We determine the pressure at which the change in volume per atom of CaO (rock salt) reaches -5.5 % within 0.3 %, using rigid-ion Morse calculations in LAMMPS. Calculations are available only at the following settings: 4, 8, 12 and 16 GPa.

The search starts at 12 GPa, giving -7.7 %. Too low. To determine the trend, a second run is made at 4 GPa, yielding -3.0 %. The linear estimate is 8.3 GPa. The nearest setting, 8 GPa, is calculated next and gives -5.5 %. With this result inside the tolerance, the search concludes after three runs.